Finding the biaxial strain in its plane that gives AlCl3 (single layer) a target mean nearest-neighbour distance

For AlCl3 (single layer), the biaxial strain in its plane is varied until the mean nearest-neighbour distance reaches 2.329 Å within 0.001 Å. All runs use PBEsol in VASP 6.6.1. Only the settings -1, 0, +1 and +2 % are supported for runs.

At +2 %, the first run yields 2.336 Å. 0 % is chosen next because the value is too high and stretching a crystal usually moves its atoms apart. The calculation returns 2.322 Å. The last two runs define a straight line that meets the target at about +1.0 %. The nearest possible setting, +1 %, yields 2.329 Å. That lies within the tolerance, which ends the search.